This search looked for the pressure that brought the density of OsO2 (rutile) to 11.69 g/cm³, with a tolerance of 0.02 g/cm³, using PET-OMAD-S in UPET. Only the settings 0, 2.5, 5 and 7.5 GPa were available for the runs.

At 5 GPa, the first run gave 11.90 g/cm³. The run left the value too high. As pressure raises the density, the setting was moved to 0 GPa, and the result was 11.70 g/cm³. The result lay close enough to the target of 11.69 g/cm³, so the search stopped here.